Finding the biaxial strain in the (11-20) plane that gives Li2TaSbO6 (R3) a target minimum direct gap

Using PBEsol in VASP 6.6.1, we looked for the biaxial strain in the (11-20) plane at which the minimum direct gap of Li2TaSbO6 (R3) equals 3.40 eV to within 0.01 eV. The calculations can only be carried out at -1.2, 0, +1.2 and +2.4 %, so the answer has to come from among these settings.

At -1.2 %, the first calculation yields 3.53 eV. Since the extreme setting we began with gave a value that was too high, the search could only proceed in one direction. Running 0 % next gave 3.52 eV. The last step went the right way but not far enough, so the next run goes further, to +2.4 %. It gives 3.26 eV. From a straight line through the previous two points, the target should lie at roughly +1.1 %. Running at the nearest setting, +1.2 %, gives 3.41 eV. With that, the result sits within the tolerance of the target, and the search closes after four runs.